For ScInN2 (P-4m2), we look for the biaxial strain in the (001) plane at which the in-plane stress equals 0.6 GPa to within 0.1 GPa. Each run uses SevenNet-l3i5+D3(BJ) in SevenNet 0.13.0. Runs are possible only at -1, -0.5, +0.5 and +1 %, so the answer is limited to these settings.

Starting from −1 %, the calculation returns −1.3 GPa. So far the result is too low. It is known that more stretching needs more tensile stress. This points to −0.5 % as the next setting, which yields −0.6 GPa. From the last two runs, a linear estimate gives +0.36 %. At +0.5 %, the closest available setting, the result is 0.6 GPa. That meets the target of 0.6 GPa within the tolerance. The search ends after three runs.